Which of 14 crystals of three elements has a density of 6.3 g/cm³, within 0.2 g/cm³? To find out, the density is calculated with r2SCAN+rVV10 in VASP for one candidate at a time. For every candidate we already know the mean atomic mass, as given in the following table.

| candidate | mean atomic mass (u) |
|---|---|
| MoTeS (P-6m2) | 85.2 |
| B3PN2 (R32) | 15.2 |
| Ga2BN3 (Amm2) | 32.0 |
| FeCoB2 (P2_1/m) | 34.1 |
| ZrWTe4 (P2/m) | 130.9 |
| GeSb4Te4 (P-3m1) | 118.9 |
| PtTeSe (P-3m1) | 133.9 |
| GaInS2 (P-3m1) | 62.2 |
| TaMo3N4 (R-3m) | 65.6 |
| MgGeO2 (P4/nmm) | 32.2 |
| AlBiO3 (cubic perovskite) | 56.8 |
| HfGeTe4 (Cmc2_1) | 126.9 |
| PdGeO3 (C2/m) | 45.4 |
| SiPb2C (P-6m2) | 113.6 |

For crystals of three elements, earlier results indicate that the density is mostly higher where the mean atomic mass is higher. The choice of candidates follows this trend.

Our first calculation is for ZrWTe4, and the result is 7.9 g/cm³. Too high. Following the rule of thumb, we move to a lower mean atomic mass and calculate SiPb2C (113.6 u), which gives 6.8 g/cm³. To bring the value down, the next candidate is TaMo3N4, with a lower mean atomic mass, namely 65.6 u. Its result is 10.6 g/cm³. For TaMo3N4 the value has moved the wrong way, although the mean atomic mass suggested otherwise. This is a reminder that the mean atomic mass is only a rough guide, and the search continues. We are above the target, so a crystal with a lower mean atomic mass comes next. For Ga2BN3, with 32.0 u, the value is 4.6 g/cm³. From a straight line through the two latest results, the target should be near a mean atomic mass of 41.5 u. The nearest candidate left is PdGeO3, at 45.4 u, with a result of 6.3 g/cm³. This is close enough to the target of 6.3 g/cm³, so this is the crystal we set out to find.